**Which of the crystals of space group P-3m1 has the wanted bulk modulus**

The aim is to find, among 9 crystals of space group P-3m1, one whose bulk modulus comes to 48.50 GPa, within 0.50 GPa. I ran r2SCAN+D3(BJ) in VASP 6.6.1 for one candidate at a time.

The table below lists the formation energy of each candidate, taken from earlier calculations.

| candidate | formation energy (eV/atom) |
|---|---|
| Zr2SeS3 | −1.793 |
| TaPtSe4 | −0.652 |
| ZrSeS | −1.524 |
| Mg3Sb2 | −0.479 |
| HfSeS | −1.724 |
| ZrSi3S8 | −0.883 |
| Mg3P2 | −0.798 |
| Zr3SiS8 | −1.483 |
| Zr2Se3S | −1.648 |

Earlier results show that, among crystals of space group P-3m1, a higher formation energy mostly goes with a higher bulk modulus. This guided which candidate I tried next.

The search began with Zr2Se3S, which gave a bulk modulus of 34.91 GPa.

The result was below the target, so the next run was ZrSi3S8, with its higher formation energy of −0.883 eV/atom. It gave 42.85 GPa.

Too low. I picked TaPtSe4 next, with a higher formation energy of −0.652 eV/atom, and obtained 42.37 GPa.

TaPtSe4 did not follow the rule of thumb: its result moved away from the target. So the formation energy is only part of the picture, and the search continued. To bring the value up, I turned to a crystal with a higher formation energy. That was Mg3Sb2, at −0.479 eV/atom, which gave 48.60 GPa.

With this result within the tolerance, the search is over after four runs, and this is the crystal I was after.